At which biaxial strain in the (0001) plane does the density of TaWMo2Se8 (P-6m2) reach 8.9 g/cm³, within 0.1 g/cm³? This is answered by calculations with GFN1-xTB in tblite. Calculations are available only at the following settings: -2.4, -1.6, -0.8 and 0 %.

Starting at 0 %, the result is 8.5 g/cm³. So far the result is too low. It is known that stretching a crystal usually lowers its density. The search therefore continues with -1.6 %, and the calculation returns 8.7 g/cm³. The value moved toward the target but did not reach it. Going further, to -2.4 %, gives 8.9 g/cm³. With this the target of 8.9 g/cm³ is met within the tolerance, and the search is complete.

For reference, every run from the steps above is collected here in the order it was made.

\begin{tabular}{lr}
\hline
strain (\%) & density (g/cm³) \\
\hline
0 & 8.5 \\
-1.6 & 8.7 \\
-2.4 & 8.9 \\
\hline
\end{tabular}